The question here is which strain along [110] under uniaxial stress brings the volume per atom of LaMgHg2 (Heusler) to 25.79 Å³, with a tolerance of 0.01 Å³. The runs were done with PBE in VASP 6.6.1. The set of possible settings is limited to -1, 0, +1 and +2 %.

Our first run is at -1 %. It yields 25.72 Å³. So far the result is too low, and stretching a crystal usually gives it more volume. That points to +1 % as the next setting. It gives 25.88 Å³.

A straight line through the last two runs reaches the target at about -0.1 %. The nearest available setting is 0 %, which gives 25.79 Å³. That is close enough to the target of 25.79 Å³, and the search stops.